We want the biaxial strain in the (0001) plane at which Si13Ge (R3m) has a mean nearest-neighbour distance of 2.3648 Å, give or take 0.0020 Å. To find it we run Tersoff calculations with LAMMPS 22 Jul 2025. Keep in mind, though, that runs are possible at -2, -1, 0, +1 and +2 % and nowhere in between.

Our opening run at 0 % yields 2.3544 Å. What we have so far is too low. Physics helps here: stretching a crystal usually moves its atoms apart. Following that, the next setting is +1 %, and it gives 2.3594 Å.

From the last two runs, a straight line suggests about +2.1 %. So +2 % is next, being the nearest we have, and it comes out at 2.3644 Å. That is within the tolerance of the target, so the search stops here.